The question is at which biaxial strain in its plane the minimum direct gap of CdMoTeO6 (single layer) reaches 3.26 eV, within 0.01 eV. Calculations with PBE in GPAW answer it. All structures used here had previously been relaxed with LDA. Calculations are available only at 0, +0.5, +1 and +1.5 %.

The initial run at 0 % yields 3.23 eV. The value from the first run, made at an extreme setting, lies below the target. With the search thus confined to one side, +1 % follows and gives 3.29 eV. Drawn through the last two runs, a straight line meets the target at about +0.50 %. The next run is at +0.5 %, the nearest setting, and gives 3.26 eV. With this value inside the tolerance, no further runs are needed.